Among 13 crystals that contain hafnium, we look for a mean nearest-neighbour distance of 2.10 Å within 0.03 Å. Candidates are run one after another, with SevenNet-0 in SevenNet 0.13.0.

For all candidates, the mean atomic mass is known in advance:

```
candidate   structure  mean atomic mass (u)
ZrHf5N6          C2/m                    89
HfTaMoSi6          P2                    69
Hf2PC             R3m                   100
BaSrHfSnO6       R-3m                    62
ZrHfMn4        P6_3mc                    82
ZrHfSiGeO8       Pmmm                    42
HfCd2SnO6          R3                    62
HfPbBi2O6        Pmm2                    90
Zr2HfMoO8       P-4m2                    49
HfGa2Ag        P4/mmm                   106
HfTiO4           Pmmm                    48
ZrHfW3Mo          R3m                   153
HfNb2N3          Immm                    68
```

For crystals that contain hafnium, those with a higher mean atomic mass mostly have a larger mean nearest-neighbour distance. We use this to choose the next candidate.

First candidate: HfTiO4, with 2.01 Å. The value is below the target. We move to a higher mean atomic mass and try BaSrHfSnO6 (62 u), which gives 2.25 Å. The linear estimate is a mean atomic mass of about 53 u. The closest remaining candidate is Zr2HfMoO8, at 49 u, which gives 2.11 Å. That matches 2.10 Å. The search ends after three runs.